### Which share of S replaced by Te gives Cs4SnS4 (P-43m) the density we want?

At which share of S replaced by Te does the density of Cs4SnS4 (P-43m) reach 4.318 g/cm³, to within 0.020 g/cm³? Calculations with PET-OMAD-S in UPET can answer that. Not every setting is open to calculation. Runs can be carried out at 0, 25, 50, 75 and 100 % only.

The first run, at 50 %, gives 4.178 g/cm³.

Since the result falls short and one run cannot tell the direction, another run at 0 % is made. The result is 3.907 g/cm³.

The last two points, joined by a straight line, suggest about 76 %. Taking the nearest setting, 75 %, the result is 4.316 g/cm³.

Close enough: the search is complete.